At which biaxial strain in the (0001) plane does the band gap of GaAlN2 (P3m1) reach 2.987 eV? We allow a tolerance of 0.010 eV and find the answer with PBE+D3(BJ) calculations in Quantum ESPRESSO 7.5. The crystal structures used here were relaxed beforehand with a different method, PBEsol. It helps to know from the start that runs are possible only at -2, -1, 0, +1 and +2 % and at no setting in between.

As a starting point we choose −1 %, and the calculation gives 2.960 eV. So far the value is too low. To learn which way to move, we need a second point, and we take it at 0 %. The result is 2.914 eV.

A linear estimate from the last two runs puts the target at about −1.6 %. The nearest setting we can use is −2 %, which gives 2.988 eV. That result lies within the tolerance, and we can stop here. The search took three runs.